**Adjusting the pressure to give SiC (R3m) a chosen change in volume per atom**

For SiC (R3m), the task is to find the pressure at which the change in volume per atom comes to -1.8 %, give or take 0.1 %. The runs were done with EDIP in LAMMPS 22 Jul 2025. Keep in mind that we can only run the calculations at 2, 4, 6 and 8 GPa, so the answer has to be one of those settings.

A first run at 2 GPa gives -0.9 %. Starting at an extreme setting has a useful consequence here: the value was too high, so every remaining candidate lies on the same side. The next run used 4 GPa and returned -1.7 %. Since this is within the tolerance, the search is finished, with two runs in total.